This section searches 11 crystals that contain tin for one with a bulk modulus of 193.7 GPa within 5.0 GPa. Each candidate's bulk modulus is calculated in turn with MACE-MPA-0, using MACE 0.3.16.

Earlier calculations give the following values of formation energy for the candidates.

| candidate | structure | formation energy (eV/atom) |
|---|---|---|
| Ru2SiSn | P2_1 | −0.301 |
| ZnSnO3 | Cm | −1.538 |
| Si5Sn2C | Cmm2 | 0.283 |
| YMn6Si2Ge2Sn2 | P6/mmm | −0.269 |
| GeSn3C2 | C222_1 | 0.621 |
| Ni3SnBi | P-6m2 | 0.006 |
| Zn3Ni3Sn2 | Pmm2 | −0.058 |
| SiGeSnPbO8 | Pmmm | −1.637 |
| ReSnS4 | Imma | −0.310 |
| HfSiSn2O8 | C2/m | −2.445 |
| MgSn2PbO6 | R3 | −1.857 |

The choice is guided by earlier results for crystals that contain tin, in which a higher formation energy usually accompanies a lower bulk modulus. First to be calculated is MgSn2PbO6, with a bulk modulus of 108.5 GPa. The result lies below the target. The next choice, HfSiSn2O8, has a lower formation energy of −2.445 eV/atom and gives 194.7 GPa. This crystal is therefore the one being looked for.